At what pressure does SnO2 (rutile) reach a lattice parameter a of 4.7523 Å, within 0.0030 Å? To find out, I run calculations with PET-OMAD-S in UPET 0.3.1. For reference, the settings that can be run are 0, 1.5, 3 and 6 GPa. Values in between cannot be computed directly.

I start at 6 GPa, which gives 4.7099 Å.

So far the result is too low. It is known that pressure usually shortens the lattice parameters. That points to 1.5 GPa as the next setting, and it gives 4.7536 Å. The target of 4.7523 Å is now met within the tolerance, so the search ends after two runs.